**Determination of the biaxial strain in the (010) plane that yields a prescribed volume per atom in Ti2VMoSi4 (Pmm2)**

At which biaxial strain in the (010) plane does the volume per atom of Ti2VMoSi4 (Pmm2) come to 14.873 Å³, within 0.040 Å³? This is determined below with PBE in VASP 6.6.1. The settings considered here are restricted to -3, -1.5, 0, +1.5 and +3 %.

The search is begun at 0 %, where 14.516 Å³ is found. It is known that stretching a crystal usually gives it more volume. With the current value too low, the calculation was therefore repeated at +3 %, which yielded 15.006 Å³.

A linear estimate from the last two runs places the target near +2.2 %. The closest setting available is +1.5 %, and it yields 14.781 Å³. The results for +1.5 % and +3 % lie on either side of 14.873 Å³, and no other settings are available between them. Since both miss the tolerance, the search is concluded without success. The closer result, 14.781 Å³, belongs to +1.5 %, and a linear estimate places the target near +2.1 %.